### On the choice of pressure for a specified basal-plane product of resistivity and mean free path in CuSn (NiAs type)

The question is at which pressure the basal-plane product of resistivity and mean free path of CuSn (NiAs type) reaches 8.29 ×10⁻¹⁶ Ω m², within 0.01 ×10⁻¹⁶ Ω m². It is answered by calculations with PBEsol in VASP. At settings other than 0, 2, 4 and 6 GPa, no runs could be done.

The search begins at 2 GPa, where the result is 8.36 ×10⁻¹⁶ Ω m². The value lies above the target. To establish the direction of change, a further run is made at 6 GPa, which yields 8.25 ×10⁻¹⁶ Ω m².

Drawing a straight line through the two most recent results gives an estimate of about 4.5 GPa. At the nearest available setting, 4 GPa, the value is 8.29 ×10⁻¹⁶ Ω m². Since this value satisfies the tolerance, the search terminates after three runs.